Finding the pressure that gives Ag (fcc) a set lattice parameter a

At which pressure does the lattice parameter a of Ag (fcc) come to 4.044 Å, within 0.003 Å? We find out with EAM in LAMMPS. We can run the calculation only at 0, 1.5, 3, 4.5 and 6 GPa.

We begin with 4.5 GPa. This gives 4.037 Å. Physics points the way here: pressure usually shortens the lattice parameters. With the value too low, we pick 3 GPa. The result is 4.053 Å. Two neighbouring settings, 3 GPa and 4.5 GPa, enclose the target of 4.044 Å. Still, both results miss the tolerance, and no setting lies between them. We take 4.5 GPa as the closest, at 4.037 Å. The straight-line estimate for the target is about 3.8 GPa.